We look for a crystal with a minimum direct gap of 0.78 eV, give or take 0.04 eV, among 13 crystals that contain arsenic. Each candidate is calculated in turn with PBEsol+D3 in GPAW 26.7.0. For each candidate, the formation energy from earlier calculations is listed here.

```
candidate,structure,formation energy (eV/atom)
AlIn2AsP2,Imm2,-0.3154
AlGa2As2P,Imm2,-0.3807
AlInAs2,P-4m2,-0.3043
AlIn2Sb2As,I-4m2,-0.1183
Al4Sb3As,Amm2,-0.1634
CsNa2As,Heusler,-0.3282
Ga3As2P,I-4m2,-0.3282
Al3Sb2As,P3m1,-0.1809
ZnBeSn2As4,I-42m,-0.1612
AlGaAsP,R3m,-0.4055
Al3AsP2,P3m1,-0.5185
In2BAsP2,Imm2,-0.0952
ZnBeSi2As4,I-42m,-0.1684
```

In crystals that contain arsenic, as earlier results show, the minimum direct gap mostly decreases as the formation energy becomes higher. This served as our guide in the search.

The search begins with AlGaAsP. Its minimum direct gap is 1.25 eV.

Since the value is too high, the next choice is AlInAs2, with a higher formation energy of -0.3043 eV/atom. Its result is 0.76 eV.

This crystal therefore meets the requirement, which completes the search after two runs.